**Searching films with (001) faces for a given minimum direct gap**

We want to find, among 13 films with (001) faces, one with a minimum direct gap of 9.17 eV (within 0.10 eV). Each candidate is calculated in turn using r2SCAN in VASP.

For each candidate we already have the mean nearest-neighbour distance from earlier calculations:

| candidate | crystal structure | film | mean nearest-neighbour distance (Å) |
|---|---|---|---|
| CdO(001) | rock salt | 11.8 Å | 2.358 |
| NaSbO2(001) | C2/c | 8.7 Å | 2.042 |
| NaBF4(001) | Cmcm | 13.7 Å | 1.548 |
| BaMoS4(001) | I4_1/a | 12.2 Å | 2.355 |
| Cu2S(001) | P4_32_12 | 7.8 Å | 2.214 |
| ZrTiO4(001) | C2/m | 14.4 Å | 1.928 |
| MgO(001) | rock salt | 8.4 Å | 2.090 |
| Sc2AlN3(001) | I4/mmm | 13.1 Å | 2.059 |
| SiGeO4(001) | P2/c | 9.3 Å | 1.711 |
| SiN2(001) | Pa-3 | 6.7 Å | 1.598 |
| ScAlN2(001) | – | 8 Å, Sc at the surface | 2.017 |
| SiO2(001) | rutile | 4.0 Å | 1.652 |
| AgCl(001) | rock salt | 10.9 Å | 2.741 |

Earlier results for films with (001) faces suggest that a larger mean nearest-neighbour distance usually goes with a smaller minimum direct gap, and we use that to guide the choice.

For the first calculation I took CdO(001). The result is 1.51 eV. This is too low. Going to a smaller mean nearest-neighbour distance leads to NaBF4(001), at 1.548 Å, which gives 9.18 eV. With this result the crystal counts as a match for 9.17 eV, and no further candidates need to be checked.